### Locating the pressure at which GaN (Pm-3n) attains a target band gap

The aim is to find the pressure at which the band gap of GaN (Pm-3n) reaches 1.46 eV, within 0.01 eV. This is determined by a series of PBE calculations in the unnamed code. Calculations are available only at the following settings: -2, -1, 0, 0.3, 0.7, 3, 5, 7.5 and 10 GPa.

The search begins at 0 GPa, where the result is 1.50 eV. The result lies above the target. To establish which way to proceed, the calculation is repeated at 3 GPa, with the result 1.58 eV. This step went in the wrong direction, so the search turns to -1 GPa, on the opposite side. The result is 1.47 eV. The result lies within the tolerance, so the search is concluded.